The search concerns 11 crystals of space group P-4m2, and the goal is a volume per atom of 31.130 Å³, within 0.700 Å³. With PET-OMAD-S in UPET, the candidates are calculated one at a time.

Already available for all candidates is the mean atomic mass, listed in the following table.

```
candidate	mean atomic mass (u)
SiPb2C	113.62
LuAlSnC2	68.94
Ti2Pt2SiGe	97.77
Si3C	24.07
ZnSnN2	53.03
In2AsP	83.88
Pt2BrN	121.02
KTiCuN2	35.70
Li2AlGaC2	22.43
K2Ge2Br3Cl3	56.95
GeSn2Pb4C	143.86
```

Previous results for crystals of space group P-4m2 indicate that a higher mean atomic mass mostly comes with a larger volume per atom. Candidates are chosen with this in mind.

We begin with SiPb2C, which gives 23.588 Å³. With the last value too low, GeSn2Pb4C is taken next, as its mean atomic mass (143.86 u) is higher. The calculation yields 30.911 Å³. Here the target of 31.130 Å³ is met, and the crystal in question has been found after two runs.